Finding the pressure that gives Al2Ga6Te3Se3S2 (Pm) the wanted band gap

The aim here is to find the pressure at which Al2Ga6Te3Se3S2 (Pm) has a band gap of 0.53 eV, within 0.02 eV. The calculations use PBE+D3 in CP2K. All geometries were relaxed with r2SCAN+D3(BJ) first, and the values here were calculated on those. Runs exist for 0, 1.5, 3, 4.5 and 6 GPa and for no other settings.

At 0 GPa, the first result is 0.89 eV.
An extreme setting was tried first. The value there is too high. Only one direction is left open. Setting 3 GPa is run next. It yields 0.62 eV.
Drawing a straight line through the last two results puts the target near 4.0 GPa. The nearest setting we can use is 4.5 GPa, with a result of 0.53 eV.
This lands within the tolerance around the target of 0.53 eV, so no further runs are needed.